The aim is to establish, by PBEsol calculations in VASP, the strain along [001] under uniaxial stress at which the uniaxial stress of SiO2 (I-42d) equals -0.670 GPa to within 0.100 GPa. The settings that can be calculated are -2, -1, +1 and +2 %. Values in between cannot be run.

At +1 % the result is 0.772 GPa.

With the current result too high, the search moves to -2 %, because more stretching needs more tensile stress. The new value is -1.401 GPa.

The last two runs, joined by a straight line, point to about -1.0 %. The run at -1 %, the nearest available, gives -0.721 GPa.

That lies within tolerance, and no further runs are needed.